We want the volume per atom of Al6Co2NiCuPt2 (Pmm2) to be 12.77 Å³, within 0.01 Å³. The question is which strain along [001] under uniaxial stress gives this. Calculations with PBEsol in GPAW 26.7.0 answer it. The runs can be done at 0, +0.8, +1.6 and +2.4 %. No other settings are possible.

The first setting is +1.6 %. The value there is 12.81 Å³.

We have a value that is too high. It is known that stretching a crystal usually gives it more volume. This points to +0.8 % as the next setting. That run gives 12.77 Å³.

That is within the tolerance, and no further run is needed.